For NiCu3Ru (I4mm), I need the biaxial strain in the (110) plane that brings the mean nearest-neighbour distance to 2.487 Å, within 0.002 Å. The runs use r2SCAN in VASP. The available settings are -2.4, -1.6, -0.8 and 0 %, and nothing in between.

First run, at 0 %: 2.501 Å.

I need to correct a value that is too high. Given that stretching a crystal usually moves its atoms apart, the setting to try is -0.8 %. It yields 2.487 Å.

This result is within the tolerance, so no further runs are needed.